Candidates: 10 crystals that contain aluminium. The formation energy of each is calculated in turn with r2SCAN in the unnamed plane-wave code until one reaches -2.4751 eV/atom within 0.0900 eV/atom. Known volumes per atom of the candidates, from earlier calculations, are as follows.

\begin{tabular}{lr}
\hline
candidate & volume per atom (Å³) \\
\hline
AlGa2InSb4 (R3m) & 30.551 \\
Al5Ru (I4/mcm) & 16.524 \\
SrAlGaGe2O8 (P3) & 14.891 \\
GaAlP2 (P3m1) & 20.426 \\
AlBP2 (P3m1) & 16.007 \\
AlGaBiN (Pmm2) & 19.498 \\
AlWSe2S2 (Cmmm) & 20.684 \\
AlGaIn2N4 (I-4) & 13.014 \\
AlInO3 (R3) & 10.803 \\
AlIn3P4 (P-43m) & 24.309 \\
\hline
\end{tabular}

Earlier results for crystals that contain aluminium show that a larger volume per atom mostly goes with a higher formation energy. This guides the choice among crystals that contain aluminium. The first candidate is AlIn3P4, with a formation energy of -0.4612 eV/atom. The result is above the target, so the next candidate has a smaller volume per atom: AlInO3, at 10.803 Å³. It gives -2.4272 eV/atom. This crystal satisfies the requirement, so no further candidates are checked. Total: two runs.